Target: an in-plane stress of -0.14 GPa within 0.03 GPa for HgCdSe2 (P-4m2). Variable: biaxial strain in the (001) plane. Calculations: WC, SIESTA 5.4.2. The admissible settings are -1, -0.5, +0.5 and +1 %, and no others.

The first run is at +1 % and gives 0.32 GPa. It is known that more stretching needs more tensile stress. With the value too high, the search moves to +0.5 %, which gives 0.15 GPa. The linear estimate is about -0.35 %, and the nearest setting available is -0.5 %. It gives -0.16 GPa. That meets the target: -0.5 %, with -0.16 GPa, after three runs.